The aim here is to find the share of Ti replaced by Hf for which TiO2 (P4_2/mnm) has a volume per atom of 12.28 Å³, to within 0.10 Å³. Calculations were carried out with ABINIT at the PBEsol level. Runs are available at 0, 25, 50, 75 and 100 % and at no other settings.

Starting at 50 %, we obtain 11.32 Å³. As the result lies below the target and one point alone does not show which way to proceed, we tried 25 % next, obtaining 10.81 Å³. A straight line through the last two runs reaches the target at about 97 %. The nearest available setting is 100 %, which gives 12.33 Å³. This meets the target within the tolerance, and the search is therefore complete.